Aim: find the biaxial strain in the (010) plane at which GaInN2 (Cm) has a minimum direct gap of 0.496 eV, within 0.008 eV, using PBEsol in Quantum ESPRESSO. Runs are possible only at -2.25, -1.5, -0.75 and 0 %.

Starting at 0 % gives 0.411 eV. The opening run took the outermost setting and fell short of the target. This leaves a single direction open. Moving to -0.75 % gives 0.501 eV. With this result inside the tolerance, the search is complete. An interpolation between runs gives about -0.708 % for exactly 0.496 eV.